I looked for the strain along [010] under uniaxial stress at which the volume per atom of Si4Ge3C (Amm2) comes to 18.494 Å³, within 0.020 Å³, using PET-OMat-S in UPET. Runs are possible only at -1.6, -0.8, 0, +0.8 and +1.6 %.

At 0 %, the first run gives 18.573 Å³. The value so far is too high. Since stretching a crystal usually gives it more volume, the next run was -0.8 %, which gave 18.489 Å³. That is within the tolerance of the target, so the search ends here. Interpolated between the runs, the value 18.494 Å³ falls at about -0.752 %.